# Setting the band gap of NbAlPb2O6 (Pmm2) through the choice of biaxial strain in the (001) plane

We want the biaxial strain in the (001) plane at which NbAlPb2O6 (Pmm2) has a band gap of 1.01 eV, to within 0.03 eV. The runs use LDA in PySCF. The available settings are -1.5, -0.75, 0 and +1.5 %. There are no runs at any other setting.

Starting point: 0 %, which gives 1.24 eV. Too high, and one run alone gives no direction. At +1.5 % the result is 1.01 eV. That is within the tolerance, so the search stops here.